This section searches 10 crystals of space group P2/m that contain nitrogen for one with a band gap of 0.436 eV, within 0.040 eV, calculating one candidate at a time with WC in FLEUR. Structural relaxation preceded the calculations and was done with PBE.

The following table lists the known mean atomic mass of every candidate.

```
candidate	mean atomic mass (u)
ScAlIn2N4	44.7
SrMgZnN2	41.1
Hf2TiN3	74.5
Sc2AlInN4	36.0
TiNb2N3	45.9
HfCr2AlN4	45.7
ZrHfCr2N4	53.7
YSc2InN4	43.7
Y6ScInN8	50.3
HfW2N3	98.0
```

For crystals of space group P2/m that contain nitrogen, earlier results point to a trend: a higher mean atomic mass mostly comes with a smaller band gap. The choice of candidates follows it.

1. For HfW2N3, the first candidate, the result is 0.000 eV.
2. The next candidate, ZrHfCr2N4, has a lower mean atomic mass (53.7 u), as the last result was too low. It gives 0.000 eV.
3. For Sc2AlInN4, chosen for its lower mean atomic mass of 36.0 u after a result that was too low, the calculation gives 1.404 eV.
4. According to a straight line through the last two results, the target corresponds to a mean atomic mass near 48.2 u. Y6ScInN8, whose mean atomic mass of 50.3 u is closest among those left, yields 0.459 eV.

Y6ScInN8 meets the target with 0.459 eV, after four runs.